For SnPbTeS (Pmm2), we search for the biaxial strain in the (001) plane that yields a volume per atom of 31.4 Å³ within 0.1 Å³, running PBE calculations in VASP. Runs are available at -3, -1.5, 0, +1.5 and +3 % and at no other settings.

The search starts at 0 %, where the result is 31.9 Å³. The current result is too high, and stretching a crystal usually gives it more volume. The next run therefore uses -1.5 % and yields 31.4 Å³. This meets the target of 31.4 Å³ within the tolerance, so no further runs are needed.